Pressure needed for a target mean nearest-neighbour distance in Ga2In3As3P2 (R3m)

Task: find the pressure at which the mean nearest-neighbour distance of Ga2In3As3P2 (R3m) reaches 2.448 Å, within 0.002 Å. Calculations with PBEsol in VASP. Runs are available only at 0, 1, 2 and 3 GPa.

First run at 0 GPa gives 2.479 Å. Because pressure usually brings the atoms closer together, a value that is too high calls for a step toward 2 GPa. Run at 2 GPa: 2.457 Å.

A line through the last two results gives about 2.8 GPa. Nearest setting is 3 GPa, result 2.447 Å. The result is close enough to 2.448 Å. Search ends.